The question here is at which pressure the band gap of ZnBeS2 (P-4m2) reaches 4.23 eV, within 0.01 eV. It is answered with G0W0@PBE calculations in VASP. Structural relaxation was done separately, with PBEsol, prior to the calculations reported here. Calculations for this entry are available only at 0, 1.5, 3 and 6 GPa.

The first run, at 0 GPa, gives 4.27 eV. Too high at the extreme setting, so the next run moves inward. At 1.5 GPa the result is 4.23 eV. This meets the target of 4.23 eV within the tolerance, and the search is complete.